This section determines the strain along [1-100] under uniaxial stress for which TiSeS (P-3m1) has a mean nearest-neighbour distance of 2.4755 Å, with a tolerance of 0.0001 Å. The calculations were done with VASP 6.6.1 at the PBE+D3(BJ) level. Only the settings -2, -1, 0, +1 and +2 % can be run.

The first run, at +1 %, gives 2.4758 Å. So far the value is too high. It is known that stretching a crystal usually moves its atoms apart. The next setting is therefore -1 %, which gives 2.4677 Å. The runs at -1 % and +1 % enclose the target. The intermediate setting 0 % gives 2.4755 Å. The deviation from the target is within the tolerance, which ends the search.

The runs described above are listed below in the order in which they were performed.

| strain (%) | mean nearest-neighbour distance (Å) |
|---|---|
| 1 | 2.4758 |
| -1 | 2.4677 |
| 0 | 2.4755 |